A step-by-step screen of crystals of space group P2_1/c for a wanted maximum zone-centre phonon frequency without LO shift

Suppose we need a crystal with a maximum zone-centre phonon frequency without LO shift of 641.2 cm⁻¹, within 8.0 cm⁻¹, and we have 9 crystals of space group P2_1/c to choose from. The maximum zone-centre phonon frequency without LO shift is calculated with SevenNet-0+D3(BJ) in SevenNet, one candidate at a time. The mean nearest-neighbour distance of each candidate is already known from earlier calculations, and the table below lists it.

```
candidate	mean nearest-neighbour distance (Å)
TiSnPb2O6	2.120
Sc2ZnSiO6	1.875
YScAl2O6	1.840
MgNb2O6	1.930
ZrTiPb2O6	2.123
La2ZrPbO6	2.225
P2Se3	2.312
C5Br4	1.617
ScAl2InO6	1.841
```

For crystals of space group P2_1/c, earlier results suggest that a larger mean nearest-neighbour distance usually goes together with a lower maximum zone-centre phonon frequency without LO shift. This gives us a useful hint about which candidate to try next.

For C5Br4, the first candidate, the result is 1482.1 cm⁻¹. This is too high, so we next try a crystal with a larger mean nearest-neighbour distance: La2ZrPbO6, whose mean nearest-neighbour distance is 2.225 Å. It gives 664.5 cm⁻¹. Estimate by straight line: mean nearest-neighbour distance ≈ 2.242 Å. Next P2Se3 (2.312 Å): 343.8 cm⁻¹. This is where the search finishes, and it finishes without finding the crystal we wanted. From what we have learned so far, and following the rule behind the search, its mean nearest-neighbour distance ought to fall between 2.225 Å and 2.312 Å. None of the remaining candidates has a mean nearest-neighbour distance in that interval, so no further runs are needed. For reference, the best result came from La2ZrPbO6, at 664.5 cm⁻¹.